The task is to find, among 10 crystals that contain titanium, one with an effective electron mass of 1.202 mₑ within 0.080 mₑ. The effective electron mass is calculated with PBE+U in VASP 6.6.1, candidate by candidate. The crystal structures were relaxed beforehand with PBE.

Earlier calculations give the following band gap for the candidates:

| candidate | band gap (eV) |
|---|---|
| BaSrZrTiO6 (Pmmm) | 2.64 |
| Ti3GeO8 (Pmmm) | 1.60 |
| TiGe2O6 (C2) | 4.06 |
| HfTiMn2O6 (R3) | 2.77 |
| Ba3HfTi2O9 (P4mm) | 2.13 |
| Ba2SrHfTi2O9 (Cmmm) | 2.55 |
| ZrHf2TiO8 (P2) | 3.26 |
| Ba2SrHf2TiO9 (Cmmm) | 2.87 |
| TiMn2SnO6 (R3) | 1.88 |
| ZrTiMn2O6 (R3) | 2.79 |

Earlier results for crystals that contain titanium show that those with a larger band gap mostly have a larger effective electron mass. This guides the choice. The first calculation, for Ti3GeO8, gives 0.535 mₑ. Since the value is too low, we pick Ba3HfTi2O9, whose band gap is larger at 2.13 eV. The result is 0.752 mₑ. A linear estimate from the last two results places the target near a band gap of 3.23 eV. The closest remaining candidate is ZrHf2TiO8, at 3.26 eV, which gives 0.913 mₑ. Below target. The next candidate, TiGe2O6, has a larger band gap of 4.06 eV and gives 1.192 mₑ. With the target, 1.202 mₑ, met, this is the crystal sought. The search ends after four runs.